### Finding the biaxial strain in the (110) plane that gives GaInSe2 (I4/mcm) a chosen density

The question here is at which biaxial strain in the (110) plane the density of GaInSe2 (I4/mcm) reaches 5.362 g/cm³, to within 0.010 g/cm³. We answer it with r2SCAN calculations in VASP. Keep in mind that the search is limited to the settings -1.5, -0.75, 0, +0.75 and +1.5 %, because runs can only be carried out at these.

We begin at 0 % and obtain 5.450 g/cm³.

The result so far is too high. Since stretching a crystal usually lowers its density, the next setting should lie on the side that corrects this, so we ran +1.5 %, which gave 5.356 g/cm³. This meets the target within the tolerance, and the search stops here. All together, two runs were made.